## Crystals of space group R3m: a search on bulk modulus

We look for a crystal among 11 crystals of space group R3m with a bulk modulus of 149 GPa. A deviation of up to 5 GPa is accepted. Each candidate is calculated separately with SevenNet 0.13.0 at the SevenNet-l3i5 level. Earlier calculations cover the mean nearest-neighbour distance of each candidate. The values are collected in this table.

\begin{tabular}{lr}
\hline
candidate & mean nearest-neighbour distance (Å) \\
\hline
Mg3GaInO6 & 1.99 \\
MgZn3Se2S2 & 2.41 \\
Co2NiMoSi8 & 2.32 \\
Zr2Hf2CN2 & 2.28 \\
AlCdBiTe & 2.77 \\
MgRuN2 & 1.93 \\
SiGeSn2 & 2.61 \\
Ti5AlSiC3 & 2.25 \\
Al2GaInSb4 & 2.71 \\
In2SbP & 2.67 \\
Ga7As5N2 & 2.25 \\
\hline
\end{tabular}

Earlier results for crystals of space group R3m show a trend. Those with a larger mean nearest-neighbour distance mostly have a lower bulk modulus. We use this to guide the choice.

For Zr2Hf2CN2, the first candidate, we get 205 GPa.

Since the value is too high, we look for a larger mean nearest-neighbour distance. SiGeSn2 has 2.61 Å. It gives 56 GPa.

A linear estimate from the last two points suggests a mean nearest-neighbour distance near 2.40 Å. The closest remaining crystal is MgZn3Se2S2, at 2.41 Å. The result is 60 GPa.

The result is below the target. The next candidate should have a smaller mean nearest-neighbour distance. We take Co2NiMoSi8, whose mean nearest-neighbour distance is 2.32 Å, and get 166 GPa.

Status: finished, no crystal found. From the results and the search rule, the wanted crystal would need a mean nearest-neighbour distance from 2.32 Å to 2.41 Å. No remaining candidate has a mean nearest-neighbour distance in that span. The closest value was the one for Co2NiMoSi8, at 166 GPa.